### Biaxial strain in the (001) plane required for a given volume per atom of Nb3Pt (Pm-3n)

The aim is to find the biaxial strain in the (001) plane at which Nb3Pt (Pm-3n) has a volume per atom of 17.508 Å³, within 0.040 Å³. The volume per atom is calculated with r2SCAN in VASP. The settings at which a run can be performed are -1, 0, +1 and +2 %, and no intermediate values are available.

At 0 %, the first calculation yields 17.255 Å³.

So far the result is too low. It is known that stretching a crystal usually gives it more volume. The next setting is therefore +2 %, and it yields 17.747 Å³.

A straight line through the last two runs reaches the target at about +1.0 %. The nearest available setting is +1 %, which gives 17.499 Å³.

The value is within the tolerance. The search ends.